The aim is to find, among 12 crystals that contain antimony, a crystal with a degree of spin polarisation near the Fermi level of 16.7 %, to within 2.0 %. Each candidate is calculated in turn with SCAN in VASP. The geometries come from an earlier relaxation with PBEsol. The mean atomic mass is already known for each candidate, as listed below.

| candidate | structure | mean atomic mass (u) |
|---|---|---|
| Co3Pd3Sb2 | P4mm | 92.4 |
| Co2Pt2SnSb | R3m | 124.7 |
| Cr3WSb4 | P2/m | 103.4 |
| Mn3WSb4 | P2/m | 104.5 |
| Cr2Pt2SnSb | R3m | 122.4 |
| BaMn2Sb2 | I4/mmm | 98.1 |
| Pt2Re2SnSb | R3m | 167.2 |
| Fe3WSb4 | P2/m | 104.8 |
| LaFe2SbO6 | R32 | 46.8 |
| CrSb | NiAs type | 86.9 |
| La2CoCuSb4 | P-4m2 | 110.9 |
| VPb2SbO6 | Amm2 | 68.3 |

For crystals that contain antimony, earlier results show mean atomic mass and degree of spin polarisation near the Fermi level mostly moving in opposite directions: a higher mean atomic mass usually means a lower degree of spin polarisation near the Fermi level. I pick candidates accordingly.

I start with Cr3WSb4, which gives 36.8 %. Too high. I pick Co2Pt2SnSb, with a higher mean atomic mass of 124.7 u, and get 17.7 %. It matches the target of 16.7 %, and I stop after two runs.